Which of 13 crystals with the zinc-blende structure has a lattice parameter a of 6.2757 Å within 0.0700 Å? The lattice parameter a is calculated with RPBE in GPAW 26.7.0, one candidate at a time.

For all candidates, the mean atomic mass is known beforehand and listed below.

| candidate | mean atomic mass (u) |
|---|---|
| InN | 64.41 |
| BeTe | 68.31 |
| SnC | 65.36 |
| BeO | 12.51 |
| SiC | 20.05 |
| TiGe | 60.25 |
| TaGe | 126.79 |
| AlN | 20.49 |
| RbF | 52.23 |
| WC | 97.93 |
| SiGe | 50.36 |
| InP | 72.90 |
| GaSb | 95.74 |

Previous results for crystals with the zinc-blende structure link a higher mean atomic mass mostly to a larger lattice parameter a, and the choice is based on this.

We start with AlN, whose lattice parameter a comes out as 4.4382 Å. A higher mean atomic mass should raise the result, so GaSb (95.74 u) is calculated next, giving 6.2773 Å. This result is within tolerance of the target, so this is the crystal sought.